# Films that contain gold: a search on surface energy

There are 12 films that contain gold to choose from. We want one whose surface energy is 0.92 J/m², to within 0.04 J/m². The surface energy is calculated for each candidate in turn, with Quantum ESPRESSO 7.5 at the PBE level. We already have mean nearest-neighbour distances for all candidates from earlier calculations. They are listed below.

```
candidate         crystal structure    film  mean nearest-neighbour distance (Å)
Au3Bi(100)                     Pmmn   9.3 Å                                2.842
CuAu(110)                    P4/mmm   6.1 Å                                2.704
AuPd(110)                 CsCl type   6.8 Å                                2.776
ScMnAu4(010)                   C2/m   7.2 Å                                2.737
RbAu(110)                 CsCl type  14.8 Å                                3.588
CoAuGe2(100)                 Pmn2_1   5.5 Å                                2.379
In2Au(111)             antifluorite   3.9 Å                                2.837
Ni2Au(100)                     C2/m   6.5 Å                                2.536
Ag2Au(0001)               CdI2 type  14.5 Å                                2.923
Au2Ge2Te5(11-20)              P-3m1   8.4 Å                                2.748
ZrMnInAu(110)                  P4mm   7.4 Å                                2.827
AgAu2Pd(11-20)                P-6m2   7.2 Å                                2.782
```

We pick candidates using earlier results for films that contain gold. In that group, a larger mean nearest-neighbour distance mostly means a lower surface energy.

For Ag2Au(0001), the first candidate, we get 0.82 J/m². The result is below the target. The next candidate should have a smaller mean nearest-neighbour distance. We take Au3Bi(100), whose mean nearest-neighbour distance is 2.842 Å, and get 0.65 J/m². With Au3Bi(100), the value moved away from the target. This shows that the mean nearest-neighbour distance is only a rough guide. Since the value is too low, we look for a smaller mean nearest-neighbour distance. Ni2Au(100) has 2.536 Å. It gives 0.93 J/m². This crystal meets the target of 0.92 J/m² within the tolerance. We stop here, after three runs.